Finding the pressure for a target lattice parameter a in Mn3RhN (Pm-3m)

The goal is a lattice parameter a of 3.6711 Å for Mn3RhN (Pm-3m), within 0.0020 Å. The setting varied is the pressure. Calculations use LDA in VASP 6.6.1. Only the settings 0, 3, 6 and 12 GPa are available for runs.

At 0 GPa, the first run gives 3.6817 Å. The current value is too high. It is known that pressure usually shortens the lattice parameters. The search therefore moves to 6 GPa, which gives 3.6609 Å. The last two results define a straight line. This line meets the target at about 3.1 GPa. The next run uses the nearest setting, 3 GPa, and gives 3.6711 Å. The target of 3.6711 Å is reached within the tolerance. The search stops after three runs.